We want the pressure at which Cu6SeS5 (P3m1) has a volume per atom of 17.084 Å³. A tolerance of 0.050 Å³ is allowed. The runs use PBE in VASP. The available settings are 0, 1.5, 3 and 4.5 GPa. No other values can be run.

At 0 GPa, the first run gives 17.745 Å³. So far the value is too high. Physics helps here: pressure lowers the volume per atom. The next run therefore uses 1.5 GPa and gives 17.410 Å³. The last two runs define a straight line. It meets the target at roughly 3.0 GPa. At 3 GPa, the nearest setting, we get 17.099 Å³. Close enough. The search stops after three runs.

The table lists all runs described above, in the order they were made.

| pressure (GPa) | volume per atom (Å³) |
|---|---|
| 0 | 17.745 |
| 1.5 | 17.410 |
| 3 | 17.099 |